The density of Pd2Pt2SiGe (Cm) was to be brought to 12.165 g/cm³, within 0.004 g/cm³, by choice of the strain along [010] under uniaxial stress. The runs used r2SCAN in the unnamed plane-wave code. No runs were possible between or beyond the listed settings, which were -2.4, -1.2, 0, +1.2 and +2.4 %.

A first run at 0 % gave 12.206 g/cm³. Because stretching a crystal usually lowers its density and the value so far was too high, the setting +1.2 % was tried next. It gave 12.184 g/cm³.

From the last two runs, a linear estimate pointed to about +2.2 %. At +2.4 %, the nearest setting available, the result was 12.162 g/cm³. The result fell within the tolerance, and no further runs were needed.